**Tuning the uniaxial stress of CdHgSeS (P3m1) by strain along [0001] under uniaxial stress**

Calculations with PBEsol, carried out in Quantum ESPRESSO 7.5, are used to find the strain along [0001] under uniaxial stress that brings the uniaxial stress of CdHgSeS (P3m1) to -1.0 GPa, within 0.1 GPa. Runs exist for -1.6, -0.8, +0.8 and +1.6 % only.

At +0.8 %, the starting point, the result is 0.5 GPa.

Given that more stretching needs more tensile stress, and that the present result is too high, the search continues with -0.8 %. The value there is -0.5 GPa.

Drawing a straight line through the two latest results puts the target near -1.60 %. At -1.6 %, the nearest setting, the result is -1.0 GPa.

That result meets the target of -1.0 GPa within the tolerance, so no further runs are needed.

All runs are collected in the following table, in the order carried out.

\begin{tabular}{lr}
\hline
strain (\%) & uniaxial stress (GPa) \\
\hline
0.8 & 0.5 \\
-0.8 & -0.5 \\
-1.6 & -1.0 \\
\hline
\end{tabular}